This section searches 10 crystals of the NiAs type for a volume per atom of 24.67 Å³, within 0.50 Å³. Each candidate is calculated in turn with r2SCAN+D3(BJ) in GPAW. The table below lists the known mean atomic mass of each candidate.

| candidate | mean atomic mass (u) |
|---|---|
| CdSe | 95.7 |
| GaSe | 74.3 |
| AsS | 53.5 |
| BN | 12.4 |
| GaS | 50.9 |
| GaN | 41.9 |
| MgSe | 51.6 |
| GeC | 42.3 |
| GaTe | 98.7 |
| GaAs | 72.3 |

For crystals of the NiAs type, earlier results link mean atomic mass and volume per atom. A higher value of one mostly comes with a higher value of the other. The choice of candidates follows this. The first candidate is MgSe. Its volume per atom comes out as 20.17 Å³. This result is too low. A crystal with a higher mean atomic mass is therefore next. This is GaAs, with a mean atomic mass of 72.3 u. It gives 18.79 Å³. The result for GaAs departs from the expected trend. The mean atomic mass does not account for everything. Further candidates follow. Since the value falls short of the target, the search moves to a higher mean atomic mass. CdSe, at 95.7 u, gives 22.79 Å³. The result is too low. So the search turns to a higher mean atomic mass. The choice is GaTe, at 98.7 u. Its result is 24.75 Å³. The tolerance is met. The search ends after four runs.